The question is at which thickness of a film with (10-10) faces the mean nearest-neighbour distance of AlP (wurtzite) reaches 2.318 Å, within 0.002 Å. I answered it with r2SCAN+rVV10 calculations in the unnamed plane-wave code. For this one, runs can be done at 6.7, 10, 13.4 and 16.7 Å and nowhere in between.

The run at 13.4 Å is the starting point, and it yields 2.329 Å.

Too high, but a single run doesn't show the trend. A second run at 10 Å gives 2.317 Å. That meets the target within the tolerance, and the search ends here.